Among 11 crystals that contain potassium, which one has an entropy at 298 K close to 34 J/(K·mol of atoms)? We accept anything within 1 J/(K·mol of atoms). Each run is a PET-OMAD-S calculation in UPET 0.3.1.

First, the known values. Earlier calculations give each candidate's volume per atom, as listed here.

| candidate | structure | volume per atom (Å³) |
|---|---|---|
| KF | rock salt | 18.7 |
| K4CdAs2 | R-3m | 37.4 |
| K3Bi | P6_3/mmc | 44.0 |
| KCl | rock salt | 30.4 |
| K2Mg2SbP | Imma | 28.1 |
| CsK3Br4 | Pm-3m | 38.8 |
| K4HgP2 | R-3m | 34.7 |
| K4CdAsP | R3m | 36.2 |
| KBr | rock salt | 35.1 |
| KScO2 | R-3m | 13.4 |
| KTaO3 | cubic perovskite | 12.7 |

Here is a rule of thumb for crystals that contain potassium. When the volume per atom is larger, the entropy at 298 K is mostly higher, too. Earlier results support this, and we use it to choose.

Take K2Mg2SbP first. It gives 36 J/(K·mol of atoms).

The value is above the target. Next comes a crystal with a smaller volume per atom: KScO2, at 13.4 Å³. Its result is 21 J/(K·mol of atoms).

The value is below the target. Next comes a crystal with a larger volume per atom: KF, at 18.7 Å³. Its result is 34 J/(K·mol of atoms).

This meets 34 J/(K·mol of atoms) within the tolerance. So the search has found its crystal.